We sought the biaxial strain in the (0001) plane at which the maximum zone-centre phonon frequency without LO shift of WMoS4 (P-6m2) reaches 446.7 cm⁻¹, within 1.0 cm⁻¹, using PET-MAD-S 1.6+D3(BJ) calculations in UPET. The calculations are limited to -2, -1, 0, +1 and +2 %.

The initial run at 0 % resulted in 441.7 cm⁻¹. The value was too low, but one run cannot show the direction. We therefore ran a second calculation at +1 % and obtained 436.6 cm⁻¹. The last two runs define a straight line that meets the target at roughly -1.0 %. The nearest setting we could use was -1 %, and it gave 446.7 cm⁻¹. This meets the tolerance. In total, the search required three runs.